At which pressure does the lattice parameter c of GeSnS2 (P4mm) come to 3.69 Å, within 0.02 Å? The search answers this with rev-vdW-DF2 calculations in VASP. Calculations are available only at 0, 2, 4 and 8 GPa.

The search starts at 0 GPa. The result is 4.12 Å.
A result that is too high calls for a change of setting. The change is chosen because pressure usually shortens the lattice parameters. 4 GPa is taken next. It yields 3.82 Å.
The last step brought the value closer but not close enough. The search continues to 8 GPa. The result is 3.69 Å.
This value is close enough to the target. The search is complete.

The table below lists all runs described above, in the order in which they were made.

```
pressure (GPa),c (Å)
0,4.12
4,3.82
8,3.69
```